A value of the biaxial strain in the (001) plane is looked for at which the in-plane stress of AsF5 (I4/m) lies within 0.030 GPa of 0.290 GPa. The calculations are done in VASP with PBE+D3(BJ). It should be kept in mind that runs are possible at -1.6, -0.8, +0.8 and +1.6 % and at no other settings.

A value of -0.396 GPa is found in the first run, which is made at -1.6 %. The result obtained so far is too low. This can be corrected by using the fact that more stretching needs more tensile stress. On that basis -0.8 % is chosen, giving -0.180 GPa. If a straight line is drawn through the last two results, the target is reached at about +0.94 %. The run is made at the nearest available setting, +0.8 %, and gives 0.155 GPa. From the last two runs, a straight line gives about +1.44 % for the target. The closest available setting, +1.6 %, is chosen, and 0.290 GPa is found. The target is therefore met within the tolerance, and the search ends here after four runs.